I search 9 crystals of space group R3m that contain arsenic for a density of states near the Fermi level of 0.029 states/eV per atom, within 0.004 states/eV per atom, calculating each candidate in turn with LAK in VASP 6.6.1. The geometries come from a prior relaxation carried out with PBE.

The mean atomic mass of all candidates is known beforehand. It is given in the following table.

\begin{tabular}{lr}
\hline
candidate & mean atomic mass (u) \\
\hline
Mn2NiAuAs2 & 86 \\
GaIn4As3N2 & 78 \\
Ga2Sb3AsP4 & 70 \\
Ga5As4N & 66 \\
AlInB2As4 & 58 \\
GaInSbAs & 95 \\
In4As2PN & 82 \\
Al2Ga2As3N & 54 \\
GaInAsN & 68 \\
\hline
\end{tabular}

Earlier results for crystals of space group R3m that contain arsenic show that those with a higher mean atomic mass mostly have a higher density of states near the Fermi level. I use this to choose the next candidate.

I start with GaInAsN, which gives 0.068 states/eV per atom. The result is above the target. Next is AlInB2As4, with a lower mean atomic mass of 58 u, which gives 0.026 states/eV per atom. With this crystal the search is complete after two runs.